This experiment searches 8 crystals that contain aluminium for an effective hole mass of 1.379 mₑ, with a tolerance of 0.050 mₑ. The effective hole mass of each candidate is obtained separately with AM05 in Quantum ESPRESSO 7.5. For each candidate, the minimum direct gap is already available from previous calculations, as follows.

| candidate | minimum direct gap (eV) |
|---|---|
| YAlN2 (P4/mmm) | 0.412 |
| La2YAlO6 (P3m1) | 3.004 |
| AlP (wurtzite) | 2.300 |
| Al4SbAs3 (P3m1) | 0.581 |
| ScAlO3 (R3c) | 4.880 |
| AlAs (zinc blende) | 1.854 |
| GaAlN2 (R3m) | 2.628 |
| Al4As3P (P3m1) | 1.698 |

Earlier results for crystals that contain aluminium show that those with a larger minimum direct gap mostly have a larger effective hole mass. This guides the choice of candidates.

La2YAlO6 is calculated first, giving an effective hole mass of 4.018 mₑ.

Above target. Next: Al4SbAs3, smaller minimum direct gap (0.581 eV). Result: 0.260 mₑ.

The last two results, taken on a straight line, point to a minimum direct gap of about 1.302 eV. The next candidate is therefore Al4As3P (1.698 eV), giving 0.306 mₑ.

The result falls short of the target. The next candidate therefore has a larger minimum direct gap: GaAlN2 (2.628 eV), which gives 0.496 mₑ.

After four runs, the search was stopped. The selection rule, applied to the data collected, places the required minimum direct gap between 2.628 eV and 3.004 eV. No untried candidate lies within these bounds. Nearest result: GaAlN2, with 0.496 mₑ.